We sought which of 8 crystals of three elements has an elastic constant C44 of 33.13 GPa, within 1.00 GPa, calculating the elastic constant C44 one candidate at a time with PBE+D3 in SIESTA.

From earlier calculations, the formation energy is available for all candidates. These values are listed below.

| candidate | structure | formation energy (eV/atom) |
|---|---|---|
| Al5As3P2 | R3m | -0.558 |
| Ca2AsCl | P3m1 | -1.788 |
| Zn2TeSe | P3m1 | -0.401 |
| Zn4TeSe3 | P-43m | -0.532 |
| In5AsP4 | I-4 | -0.242 |
| CsRbF2 | P4/mmm | -2.945 |
| LiAuO | I4/mmm | -0.984 |
| Ba3Se2S | P-6m2 | -2.242 |

In earlier results for crystals of three elements, crystals with a higher formation energy mostly had a higher elastic constant C44 as well, which guides the selection here.

A first calculation for Ba3Se2S gives 26.16 GPa.

Since the result falls short of the target, we moved to a higher formation energy and calculated Ca2AsCl (-1.788 eV/atom), obtaining 1.24 GPa.

Contrary to the rule of thumb, the result for Ca2AsCl moved away from the target, which shows that the formation energy alone does not determine the outcome. With the result below the target, we turned to In5AsP4, whose formation energy of -0.242 eV/atom is higher, and found 39.71 GPa.

On a linear estimate from the two most recent results, the target corresponds to a formation energy near -0.506 eV/atom. The closest remaining candidate is Zn4TeSe3, at -0.532 eV/atom. Its result is 32.97 GPa.

This matches the target of 33.13 GPa within the tolerance, so this crystal is the one in question.